A search among crystals of three elements for a chosen mean nearest-neighbour distance

The question was which of 13 crystals of three elements has a mean nearest-neighbour distance of 2.43 Å, within 0.02 Å. The mean nearest-neighbour distance had to be calculated with PBEsol in the unnamed code for one candidate at a time. Each candidate's mean atomic mass, known in advance, is given below:

<table>
<tr><th>candidate</th><th>mean atomic mass (u)</th></tr>
<tr><td>GaRu3Ge2 (P6_3/mmc)</td><td>86.37</td></tr>
<tr><td>AlNi6Bi (Pmm2)</td><td>73.52</td></tr>
<tr><td>Ba2SnAs2 (Cmc2_1)</td><td>108.64</td></tr>
<tr><td>Fe2PdPt5 (I4/mmm)</td><td>149.19</td></tr>
<tr><td>Ir5Si3Ge2 (P4/mmm)</td><td>119.06</td></tr>
<tr><td>ScPO4 (I-4)</td><td>23.32</td></tr>
<tr><td>HgZnTe2 (P3m1)</td><td>130.29</td></tr>
<tr><td>MnCo5Ni4 (P3m1)</td><td>58.44</td></tr>
<tr><td>CoNiSi2 (P2_1)</td><td>43.45</td></tr>
<tr><td>Ta2Al5Ag (P4/mmm)</td><td>75.58</td></tr>
<tr><td>SrIrAs (P6_3/mmc)</td><td>118.25</td></tr>
<tr><td>TiSiGe (C2/c)</td><td>49.53</td></tr>
<tr><td>CdHg4S5 (R3m)</td><td>107.51</td></tr>
</table>

Earlier results for crystals of three elements show that those with a higher mean atomic mass mostly have a larger mean nearest-neighbour distance. I used this to guide the choice of candidates.

The search began with CdHg4S5, which gave 2.54 Å.

Since this exceeds the target, I turned to a crystal with a lower mean atomic mass, namely GaRu3Ge2 (86.37 u), and obtained 2.56 Å.

Against the rule of thumb, GaRu3Ge2 took the value away from the target, which shows that the mean atomic mass is not all that counts. The search continued from there. To bring the value down, the next crystal needed a lower mean atomic mass. I took AlNi6Bi, with 73.52 u, and the result was 2.50 Å.

A linear estimate from the last two results gives a mean atomic mass of about 58.53 u. The closest remaining candidate is MnCo5Ni4, with 58.44 u, which gave 2.42 Å.

This is the crystal sought. The search took four runs in total.